Longitudinal speed of sound across crystals of two elements: search for a target value

Among 10 crystals of two elements, we look for one whose longitudinal speed of sound equals 10.66 km/s, within 0.10 km/s, calculating one candidate after another with PET-OMAD-S in UPET.

The following table gives the mean atomic mass of the candidates, known before the search.

```
candidate            mean atomic mass (u)
Si11Sn (Cm)                            36
BP (zinc blende)                       21
PdTe (zinc blende)                    117
TaGe (rock salt)                      127
CaAl2 (cubic Laves)                    31
InP (wurtzite)                         73
SrGa4 (Fmmm)                           73
InN (wurtzite)                         64
BaPd2 (cubic Laves)                   117
Ge11C (Cm)                             68
```

The choice follows a trend in earlier results for crystals of two elements: where the mean atomic mass is higher, the longitudinal speed of sound is mostly lower. The search begins with CaAl2. Its longitudinal speed of sound comes out at 6.43 km/s. Too low, so we turn to BP, whose mean atomic mass of 21 u is lower. It gives 10.60 km/s. That identifies the crystal in question, which ends the search after two runs.